Matching the minimum direct gap of Na3Sb (P6_3/mmc) to a target value through the biaxial strain in the (11-20) plane

The aim is a minimum direct gap of 0.30 eV for Na3Sb (P6_3/mmc), within 0.01 eV. The biaxial strain in the (11-20) plane required is searched for with LDA in GPAW 26.7.0. Prior to these calculations, the structures had been relaxed with PBEsol. No settings other than -2.4, -1.2, 0, +1.2 and +2.4 % were considered in the runs.

The first calculation, at 0 %, results in 0.38 eV. As the result is too high and its dependence on the setting is not yet known, +1.2 % is tried as a second point. It yields 0.29 eV. This result lies within the tolerance, so no further runs are made. For exactly 0.30 eV, interpolation between the runs suggests a setting of about +1.07 %.